## Dependence of the minimum direct gap of Mg5ZnO6 (P31m) on biaxial strain in the (10-10) plane

Calculations with r2SCAN in VASP are used to find the biaxial strain in the (10-10) plane at which Mg5ZnO6 (P31m) attains a minimum direct gap of 3.64 eV, to within 0.01 eV. Calculations are available only at the settings 0, +1, +2 and +3 %.

At 0 %, the initial run gives 3.67 eV. The value from the first run, made at the end of the available range, is too high. The search accordingly moves to the settings that remain on one side, beginning with +2 %, which gives 3.57 eV. By a linear estimate through the last two points, the target lies at about +0.6 %. The next run therefore uses +1 % and gives 3.65 eV. This is within the tolerance, and the search ends after three runs.

All runs described above appear in the table below, in the order of their execution.

| strain (%) | minimum direct gap (eV) |
|---|---|
| 0 | 3.67 |
| 2 | 3.57 |
| 1 | 3.65 |